Which of 13 crystals of space group P4/mmm has a transverse speed of sound of 1.911 km/s, within 0.050 km/s? We calculate the transverse speed of sound one candidate at a time with PET-OMat-S in UPET. Known values of the volume per atom, from earlier calculations, are as follows:

\begin{tabular}{lr}
\hline
candidate & volume per atom (Å³) \\
\hline
Co2NiPt & 12.19 \\
CsYSn2O6 & 14.05 \\
FeNi2Pd & 12.29 \\
Al9Ni2Pt & 14.35 \\
Li2InPTe & 21.95 \\
ZnAgPt2 & 15.58 \\
CuGeTe2 & 23.68 \\
Al3RhIr2 & 13.63 \\
Al4Ni3Ag & 13.12 \\
Mn6Ni2CN & 11.43 \\
Li2AgN & 16.03 \\
Al6CoPtIr4 & 13.57 \\
CsSnI2Br & 46.93 \\
\hline
\end{tabular}

Candidates are chosen using a trend seen in earlier results for crystals of space group P4/mmm. Those with a larger volume per atom mostly show a lower transverse speed of sound. We begin with Co2NiPt, which gives 2.819 km/s. The result exceeds the target. We move to a larger volume per atom and take CuGeTe2 (23.68 Å³), which yields 1.764 km/s. The straight line through the last two results reaches the target at a volume per atom of about 22.08 Å³. Next is Li2InPTe, whose volume per atom of 21.95 Å³ is nearest, and the result is 1.900 km/s. With this, the crystal that was looked for is found.